### Pressure needed for a given mean nearest-neighbour distance in CaCrO4 (I4_1/amd)

Runs with PBEsol in VASP are used to find the pressure at which CaCrO4 (I4_1/amd) reaches a mean nearest-neighbour distance of 1.7535 Å. A deviation of up to 0.0020 Å is accepted. The settings available for runs are 0, 2.5, 5 and 10 GPa, and no others.

At 10 GPa, the first run yields 1.7343 Å. So far the result is too low. Since pressure usually brings the atoms closer together, the next run uses 5 GPa. The result is 1.7484 Å. A straight line through the two latest points suggests 3.2 GPa. Running at 2.5 GPa, as close as the settings allow, gives 1.7569 Å. The search ends without a match. Settings 2.5 GPa and 5 GPa are neighbours, and 1.7535 Å falls between their results. Neither lies within the tolerance. Closest is 2.5 GPa, which gives 1.7569 Å. Interpolating between the two results gives about 3.5 GPa.